We searched among 16 crystals that contain antimony for one with a mean nearest-neighbour distance of 2.97 Å, within 0.03 Å, calculating the mean nearest-neighbour distance with SevenNet-l3i5+D3(BJ) in SevenNet for one candidate at a time. The table below gives the known mean atomic mass for every candidate.

```
candidate        structure  mean atomic mass (u)
Al5Ga3Sb4As4            Cm                  70.7
Bi2Sb2Te5S              Cm                 133.2
HfRhSb        half-Heusler                 134.4
GaB2Sb3                 Cc                  76.1
AlGa2InSb4              Cm                  96.0
BiSb3Te3Se3             Cm                 119.4
Sr4Sb2O             I4/mmm                  87.1
BiSbO4                Cmmm                  65.8
AlInSbP                R3m                  73.6
AlSb              wurtzite                  74.4
GaIn5Sb3As3             Cm                 102.8
Ba2LaSbO6            Fm-3m                  63.1
SbSI                  Pnma                  93.6
Ta3SbN4O4               Cm                  65.4
BiSb3Te2Se4             Pm                 114.5
BiSb3Se6               R3m                 104.8
```

Among crystals that contain antimony, earlier results indicate that a higher mean atomic mass is mostly accompanied by a larger mean nearest-neighbour distance. This relation was used to select the next candidate.

1. The initial calculation, for AlSb, gives 2.66 Å.
2. As the value lies below the target, the search continued with AlGa2InSb4, which has a higher mean atomic mass of 96.0 u and gives 2.66 Å.
3. The value falls short of the target, and we therefore selected BiSb3Te2Se4, whose mean atomic mass of 114.5 u is higher. Its calculation gives 2.86 Å.
4. A straight line through the last two results puts the target at a mean atomic mass of about 124.7 u. Of those left, BiSb3Te3Se3 comes nearest (119.4 u), and it gives 2.88 Å.
5. This is below the target, so we turned to a crystal with a higher mean atomic mass, namely Bi2Sb2Te5S (133.2 u), which gives 2.97 Å.

Its value matches the target of 2.97 Å within the tolerance, so this is the crystal that was sought.